### Pressure that gives In2Ag (I4/mmm) the wanted Fermi velocity

This run series determines the pressure at which the Fermi velocity of In2Ag (I4/mmm) reaches 11.46 ×10⁵ m/s, within 0.01 ×10⁵ m/s. Each run is a WC calculation in FLEUR MaX-R8.1. Before these calculations, the structures had been relaxed with PBE. Only the settings 0, 0.5, 1, 1.5 and 2 GPa are available for runs.

Run one uses 1.5 GPa. It yields 11.57 ×10⁵ m/s. This value is too high. A single run does not show which direction lowers it. A second run is therefore made at 0.5 GPa. It gives 11.50 ×10⁵ m/s. The last two results define a straight line. This line meets the target at about −0.07 GPa. The next run uses the nearest setting, 0 GPa, and gives 11.46 ×10⁵ m/s. The result matches the target of 11.46 ×10⁵ m/s within the tolerance. No further runs are needed.